The question addressed here is at which share of F replaced by Cl the volume per atom of BaF2 (fluorite) reaches 31.45 Å³, within 0.60 Å³. It is answered by PET-OMAD-S calculations in UPET. Calculations can be carried out only at 0, 25, 62.5, 75 and 100 %.

The initial run is made at 75 % and yields 29.28 Å³. This is too low, and a single run does not show in which direction to move. A second run is therefore made at 25 %, giving 23.36 Å³.

The straight line through the two most recent results meets the target at roughly 93 %. At 100 %, the nearest setting that can be used, the calculation gives 31.72 Å³. With this result inside the tolerance, the search ends.